Finding the share of Ge replaced by Sn at which Fe2SiGe (P-6m2) has the desired volume per atom

At what share of Ge replaced by Sn does the volume per atom of Fe2SiGe (P-6m2) reach 14.1 Å³, within 0.1 Å³? This is determined by calculations with PET-OMat-S in UPET. The available settings are limited to 0, 33.3, 66.7 and 100 %, and no runs can be made at other values.

The first run, at 66.7 %, gives 14.5 Å³. As the value is above the target and one run cannot show the direction, the next run is at 0 %. The result is 13.7 Å³. Drawing a straight line through the last two results places the target at about 33 %. The run is made at 33.3 %, the nearest setting, and gives 14.1 Å³. This value meets the tolerance, and no further runs are needed.